At which pressure does the lattice parameter c of ZnCu2PbSe4 (I-4) reach 11.1643 Å, within 0.0200 Å? Calculations with PBEsol in the unnamed code answer this. The data set covers 0, 2, 4 and 6 GPa and no other settings.

The search begins at 2 GPa, with a result of 11.3548 Å.

Because pressure usually shortens the lattice parameters, a value that is too high calls for a move to 6 GPa. The run with 6 GPa gives 11.1664 Å. The target is met at 6 GPa, with 11.1664 Å, after two runs.